The task is to find, among 11 tin-doped crystals, a crystal whose substitution energy lies within 0.080 eV of 0.919 eV. Candidates are calculated one after the other with PBE in the unnamed code. Earlier calculations give the following change in volume per atom for each of the candidates.

```
candidate  crystal structure                                                                 defect  change in volume (%)
In3Ni2                 P-3m1                                             Sn-doped, cell of 30 atoms                −0.018
GaInN2                   R3m                                             Sn-doped, cell of 28 atoms                 2.739
InCuO2                  R-3m                                             Sn-doped, cell of 28 atoms                 0.951
Ag3SbS3                  R3c                                             Sn-doped, cell of 42 atoms                −1.032
NiSi                    Pnma                                             Sn-doped, cell of 32 atoms                 2.610
Ga2InP3                   Cm  Sn-doped, −3.6% biaxial strain in the (11-20) plane, cell of 24 atoms                 2.241
Al5Mo                   R-3c                                             Sn-doped, cell of 36 atoms                 1.558
Tl                       hcp     Sn-doped, −1% biaxial strain in the (0001) plane, cell of 36 atoms                −0.255
TaNbC                   P2/m                                             Sn-doped, cell of 24 atoms                 1.129
CoNi3Si8                Pmmm                                             Sn-doped, cell of 24 atoms                 3.742
In2Te2S                   Cm                                             Sn-doped, cell of 30 atoms                 0.191
```

For tin-doped crystals, earlier results indicate that the change in volume per atom and the substitution energy tend to rise together: a larger change in volume per atom mostly means a higher substitution energy. The choice of candidates follows this.

The first candidate is Sn-doped NiSi, and its substitution energy comes out as 1.289 eV.

This is above the target, and Sn-doped Ga2InP3 is chosen next for its smaller change in volume per atom of 2.241 %. It yields 2.036 eV.

The rule of thumb does not hold for Sn-doped Ga2InP3, whose result moved away from the target. Other factors besides the change in volume per atom play a part, and the search goes on. With the value too high, a candidate with a smaller change in volume per atom follows. Sn-doped In2Te2S, whose change in volume per atom is 0.191 %, gives 0.873 eV.

With this, the search has found the crystal it was looking for after three runs.